Using PBE in CP2K 2026.2, we look for the pressure at which Y2TeSe2 (I-4m2) reaches a density of 4.973 g/cm³, allowing a deviation of 0.020 g/cm³. We cannot choose the setting freely, because runs are possible only at 0, 2, 4 and 6 GPa.

A first calculation at 0 GPa yields 4.477 g/cm³. Our current result is too low. We know from physics that pressure raises the density. This points to 4 GPa as the next setting, and the calculation gives 4.821 g/cm³. A straight line through the last two runs reaches the target at about 5.8 GPa. The nearest setting available is 6 GPa, which gives 4.970 g/cm³. This is within the tolerance of the target, so the search ends here.